Among 11 crystals of four elements, one with a minimum direct gap of 6.93 eV, within 0.10 eV, was sought. Candidates were calculated one after another with DD-RSH-CAM+SOC, using the unnamed plane-wave code. All crystals were taken in structures that had already been relaxed with r2SCAN.

Each candidate's mean atomic mass had been known before the search and is given here.

| candidate | structure | mean atomic mass (u) |
|---|---|---|
| ZrTiGe2O8 | Immm | 34.4 |
| Y2InCu3O6 | C2/m | 48.3 |
| Ba2ZrGeO6 | Fm-3m | 53.5 |
| Ba2ZrSnO6 | Fm-3m | 58.1 |
| SiGeSn2O8 | Cmmm | 38.8 |
| HfSiSn2O8 | Cmmm | 47.7 |
| SiSn2PbO8 | Cmmm | 50.1 |
| ZrTiSi2O8 | Immm | 26.9 |
| Ba2LaNbO6 | C2/m | 60.2 |
| ZrHf2TiO8 | Immm | 52.0 |
| Ba2ZrHfO6 | Fm-3m | 64.0 |

In earlier results for crystals of four elements, those with a higher mean atomic mass tended to have a larger minimum direct gap. Candidates were chosen with this in mind.

The search began with ZrTiGe2O8, which gave 4.32 eV. A candidate with a higher mean atomic mass was needed because the result was too low. Ba2ZrSnO6, with 58.1 u, gave 7.33 eV. From the last two results, a straight line gave a mean atomic mass of about 55.0 u for the target. Ba2ZrGeO6, at 53.5 u, was the nearest remaining crystal and gave 6.93 eV. This crystal matched the target of 6.93 eV, and the search was ended after three runs.